Question: at what share of Zr replaced by Hf does the density of ZrAl3 (I4/mmm) reach 4.131 g/cm³, within 0.100 g/cm³? I answered this with SevenNet-0 calculations in SevenNet. There are no runs outside 0, 25, 50, 75 and 100 %, so intermediate settings cannot be checked.

First run, at 25 %: 4.626 g/cm³.

That is too high, and one run does not show which direction helps, so I ran 50 % as well: 5.169 g/cm³.

From a linear estimate the target lies at about 2 %, so next is 0 %, the closest available. It gives 4.089 g/cm³.

The target was 4.131 g/cm³, and this result is within the tolerance, which ends the search.